For ZnGeN2 (Pna2_1), the biaxial strain in the (100) plane is to be found at which the band gap equals 1.71 eV within 0.01 eV. Runs are made with PBE in GPAW 26.7.0. The available settings are restricted to -1.5, -1, -0.5 and 0 %.

The first run, at 0 %, gives 1.64 eV. The first run was made at an extreme of the available settings, and the value obtained was too low. Only the settings on one side therefore remain, and −1 % is taken next. It gives 1.76 eV. A linear estimate from the last two results places the target near −0.58 %. The closest setting available is −0.5 %, which yields 1.71 eV. The tolerance is met, and no further runs are needed. In all, three runs were made.